Worked solution: matching the Young's modulus of CoNiPt2 (Cmmm) by choice of share of Pt replaced by Pd

Question: for which share of Pt replaced by Pd is the Young's modulus of CoNiPt2 (Cmmm) equal to 153 GPa, within 1 GPa? I settle it with calculations at the EAM level in LAMMPS. For the calculations, I am limited to 25, 50, 75 and 100 %.

I start at 75 %, which gives 159 GPa. The value is above the target. To learn which direction lowers it, I run a second point at 25 % and get 167 GPa. Wrong direction. I switch to the other side, at 100 %, and find 152 GPa. With this I have met the target of 153 GPa after three runs.

The following table gathers the runs in sequence, from the first to the last.

```
share replaced (%)  Young's modulus (GPa)
75                                    159
25                                    167
100                                   152
```